This section asks one question. What biaxial strain in the (100) plane gives ZrTi3O8 (P2/m) a volume per atom of 10.750 Å³, within 0.030 Å³? Runs with PET-OMAD-S in UPET settle it. The calculations can be done at -3, -1.5, 0, +1.5 and +3 % only.

The first run, at 0 %, gives 10.898 Å³. The current result is too high. Because stretching a crystal usually gives it more volume, the search turned to −1.5 %, which gave 10.768 Å³. This is within the tolerance, and the search ends.